**Finding the right biaxial strain in the (10-10) plane for a chosen mean nearest-neighbour distance in Ti3Ta3Al2C4 (P3m1)**

We look for the biaxial strain in the (10-10) plane that gives Ti3Ta3Al2C4 (P3m1) a mean nearest-neighbour distance of 2.2610 Å, within 0.0008 Å. Each run is a PBE calculation in GPAW. Runs were possible at a fixed set of settings only. These were -1, -0.5, 0, +0.5 and +1 %.

The search begins at −1 %, with a result of 2.2546 Å. The search tries 0 % next and gets 2.2678 Å. The reason for this choice is simple. The value was too low, and stretching a crystal usually moves its atoms apart. A straight line through the last two runs hits the target at about −0.52 %. The nearest available setting is −0.5 %. It gives 2.2612 Å. The target is reached, and the search ends after three runs.